Finding the pressure that gives H9C14NO (P2_1/c) a target change in volume per atom

The task is to find the pressure that gives H9C14NO (P2_1/c) a change in volume per atom of -17.59 %, to within 0.50 %. The runs use rVV10 in the unnamed plane-wave code. Calculations are available only at the following settings: 1.5, 3, 4.5 and 6 GPa.

We start at 1.5 GPa and obtain -7.43 %. Starting at an extreme setting gave a value above the target. The remaining candidates therefore all lie on one side, and 4.5 GPa is tried next. The result is -15.08 %.

The last two runs, joined by a straight line, point to about 5.5 GPa. The run at 6 GPa, the nearest setting, gives -17.72 %. This lies within the tolerance of the target, so the search ends after three runs.